Which of 14 point defects in crystals that contain scandium has a defect formation energy of 8.81 eV, within 0.50 eV? To answer this, the defect formation energy is computed with PBEsol, using Quantum ESPRESSO, for one candidate at a time.

The following table summarizes the outward shift of the neighbours of the candidates, as obtained in earlier calculations.

```
candidate   crystal structure                                             defect  mean outward shift of neighbours (Å)
ScTaO4                     Pc          O vacancy (site 2 of 4), cell of 23 atoms                                 0.005
ScAlB2N4                   Pm                       Al vacancy, cell of 31 atoms                                 0.234
ScAs                rock salt                       As vacancy, cell of 31 atoms                                 0.057
YScIn2N4               P4/mmm                 Y-on-Sc antisite, cell of 32 atoms                                 0.067
Sc2GeTe3Se                  –  Te vacancy (site 2 of 3), sheet, cell of 27 atoms                                -0.052
Sc5InN6                  P2/m          N vacancy (site 1 of 4), cell of 23 atoms                                 0.038
YScInN3                  Imm2                       In vacancy, cell of 29 atoms                                 0.138
ScZnInO4                  R3m                       In vacancy, cell of 27 atoms                                 0.248
YSc2N3                   Pmmm          N vacancy (site 1 of 4), cell of 23 atoms                                 0.080
ScAlInN3                 P3m1  Sc-on-In antisite (site 1 of 2), cell of 36 atoms                                -0.056
ScInO3                    R-3                       Sc vacancy, cell of 39 atoms                                 0.215
ScInN2                   Pmm2  Sc-on-In antisite (site 1 of 3), cell of 24 atoms                                -0.056
ScAuGe                 P6_3mc                       Sc vacancy, cell of 35 atoms                                -0.047
YSc2Al3N6                C2/m                 Y-on-Sc antisite, cell of 36 atoms                                 0.075
```

For point defects in crystals that contain scandium, earlier results show a general trend: where the outward shift of the neighbours is larger, the defect formation energy is mostly higher. This trend guides the choice.

The first candidate is the Te vacancy in Sc2GeTe3Se, whose defect formation energy comes out as 3.45 eV.

Since the result is below the target, a crystal with a larger outward shift of the neighbours is chosen next. This is the Y-on-Sc antisite in YSc2Al3N6, whose outward shift of the neighbours is 0.075 Å, and its result is 1.16 eV.

The value for the Y-on-Sc antisite in YSc2Al3N6 runs against the expected trend and lies further from the target. Other factors besides the outward shift of the neighbours play a part, and the search continues. Because the last result is too low, the search moves to a crystal with a larger outward shift of the neighbours, namely the In vacancy in ScZnInO4 (0.248 Å). The result is 8.77 eV.

This is close enough to the target of 8.81 eV, and the search among the crystals ends here.